Calculations with r2SCAN in the unnamed code are run on one candidate at a time to find which of 9 crystals that contain tellurium has an effective electron mass of 0.15 mₑ, within 0.02 mₑ. The minimum direct gap of each candidate, from earlier calculations, is listed below.

<table>
<tr><th>candidate</th><th>minimum direct gap (eV)</th></tr>
<tr><td>Li8Te3O (Pm-3m)</td><td>2.1</td></tr>
<tr><td>ZnCd5Te4Se2 (P3m1)</td><td>0.8</td></tr>
<tr><td>Zn5CdTe5S (P3m1)</td><td>0.7</td></tr>
<tr><td>Zn5TeSeS3 (R3m)</td><td>0.8</td></tr>
<tr><td>TlAgTe (Pnma)</td><td>1.0</td></tr>
<tr><td>GaCuTe2 (I-42d)</td><td>0.7</td></tr>
<tr><td>Mg2PbTe2Se (Cm)</td><td>1.8</td></tr>
<tr><td>BaLiScTeO6 (F-43m)</td><td>1.8</td></tr>
<tr><td>Mg3TeS2 (P3m1)</td><td>1.9</td></tr>
</table>

Earlier results for crystals that contain tellurium show that those with a larger minimum direct gap mostly have a larger effective electron mass, which guides the choice.

A first calculation, for BaLiScTeO6, gives 1.23 mₑ. Too high, so the search moves to a smaller minimum direct gap and takes Zn5CdTe5S, with 0.7 eV. The result is 0.17 mₑ. The search ends with this crystal, which meets the target after two runs.